**Minimum optical phonon frequency as a selection criterion for crystals of space group R3m**

Which of 9 crystals of space group R3m has a minimum optical phonon frequency of 33.79 cm⁻¹, within 0.80 cm⁻¹? The minimum optical phonon frequency is calculated with PET-OMAD-S in UPET, one candidate at a time. Values of mean nearest-neighbour distance, known from earlier calculations, are as follows for each candidate.

| candidate | mean nearest-neighbour distance (Å) |
|---|---|
| GaIn4SbAs4 | 2.6023 |
| Hg2TeS | 2.6098 |
| Al3GaSb2As2 | 2.5170 |
| Mg3Zn4Se5S2 | 2.4335 |
| Si3Ge7 | 2.4071 |
| ScAlSb2 | 2.7014 |
| Al2In2Sb3As | 2.6422 |
| Si9C | 2.2096 |
| Al4Ga3As2P5 | 2.3777 |

For crystals of space group R3m, earlier results suggest that a larger mean nearest-neighbour distance usually comes with a lower minimum optical phonon frequency, so the choice follows that trend.

1. The calculation for Al3GaSb2As2, the first candidate, gives a minimum optical phonon frequency of 42.96 cm⁻¹.
2. A candidate with a larger mean nearest-neighbour distance should bring the value down. The next one is Hg2TeS, whose mean nearest-neighbour distance is 2.6098 Å, and it gives 15.02 cm⁻¹.
3. The last two points, taken on a straight line, give about 2.5475 Å as the mean nearest-neighbour distance for the target. The nearest remaining crystal is GaIn4SbAs4, at 2.6023 Å, and it yields 29.68 cm⁻¹.

After three runs, the search stops. The guiding rule, applied to the results so far, calls for a mean nearest-neighbour distance between 2.5170 Å and 2.6023 Å, and no candidate that remains untried has a mean nearest-neighbour distance in that interval. The nearest value was found for GaIn4SbAs4: 29.68 cm⁻¹.